Here we're looking for the pressure that gives TiPdGe (half-Heusler) a minimum direct gap of 1.524 eV, within 0.006 eV. The calculations are done with LDA in SIESTA 5.4.2. The runs are limited to 0, 5, 10 and 20 GPa, with nothing in between.

Starting at 20 GPa, we get 1.651 eV. Here the first run already used the outermost setting and landed too high. With only one side left to try, we take 5 GPa, and the result is 1.565 eV. A linear estimate based on the last two runs says about -2.2 GPa. The nearest setting we have is 0 GPa, giving 1.526 eV. That's within the tolerance of the target, so we can stop here.